Finding a target band gap among crystals that contain magnesium

We search 14 crystals that contain magnesium for a band gap of 2.534 eV, within 0.090 eV. Each candidate is calculated in turn with PBEsol in GPAW with local orbitals. These calculations start from structures relaxed beforehand with r2SCAN. The table below gives the known mean atomic mass of each candidate.

| candidate | structure | mean atomic mass (u) |
|---|---|---|
| Mg2Cd2Te2SeS | Pmm2 | 79.96 |
| MgHgSe2 | R3m | 95.71 |
| Mg2Zn2SeS3 | Pmm2 | 44.32 |
| Li2MgSnSe4 | Pc | 59.10 |
| MgGeP2 | I-42d | 39.72 |
| Mg3ZnSeS3 | Pmm2 | 39.18 |
| Mg5Te3Se2 | C2/m | 66.23 |
| MgZnHgTe3 | Imm2 | 112.18 |
| Li2MgSnSe3S | Pc | 53.23 |
| MgS | P6_3mc | 28.18 |
| MgPbSeS | P4/mmm | 85.63 |
| Li2MgSnS4 | Pc | 35.64 |
| MgZn3SeS3 | Pm | 49.45 |
| MgZn2TeSe2 | P3m1 | 73.43 |

For crystals that contain magnesium, a higher mean atomic mass mostly goes with a smaller band gap. The search uses this trend to pick candidates.

First comes Li2MgSnSe4. Its result is 1.854 eV. This is too low. So a crystal with a lower mean atomic mass is next: MgGeP2, with a mean atomic mass of 39.72 u. It gives 1.405 eV. The calculation for MgGeP2 moved away from the target. So the rule based on the mean atomic mass does not always hold. The search proceeds. Since the result is too low, MgS comes next. Its mean atomic mass of 28.18 u is lower. The calculation gives 3.217 eV. From the last two results, a linear estimate gives a mean atomic mass of about 32.53 u. Among the remaining crystals, Li2MgSnS4 is nearest, at 35.64 u. The calculation gives 2.502 eV. This is the crystal that was looked for. The search took four runs.